# Tuning the band gap of Ge (P6_3/mmc) by thickness of a hydrogen-capped film with (10-10) faces

The aim was to find the thickness of a hydrogen-capped film with (10-10) faces at which the band gap of Ge (P6_3/mmc) reached 1.5 eV, within 0.1 eV. This was done with PBE calculations in CP2K 2026.2. Prior to these calculations, PBEsol had been used to relax the crystal structures. Runs were possible at 3.5, 6.9, 10.4 and 13.8 Å and at no intermediate or further settings.

At 10.4 Å, the first run gave 0.7 eV. The value lay below the target, but one run did not indicate the direction of change. A second run at 3.5 Å gave 1.5 eV. The result lay within the tolerance of the target, so the search for 1.5 eV was complete after two runs.